In this protocol the biaxial strain in the (001) plane is varied until the in-plane stress of AlInAg2Te4 (I-4), calculated with PBE in GPAW, matches -0.69 GPa within 0.07 GPa. Only the settings -1.6, -0.8, +0.8 and +1.6 % are admissible in the runs, which means that the search proceeds over these values alone.

Starting at -0.8 %, we obtain -0.35 GPa.

As the current result is too high and more stretching needs more tensile stress, the search continues on the side this indicates, with -1.6 %. That run gives -0.71 GPa.

That is close enough to the target, so the search stops at this point, having taken two runs.

Interpolation between the results places the exact value of -0.69 GPa at about -1.556 %.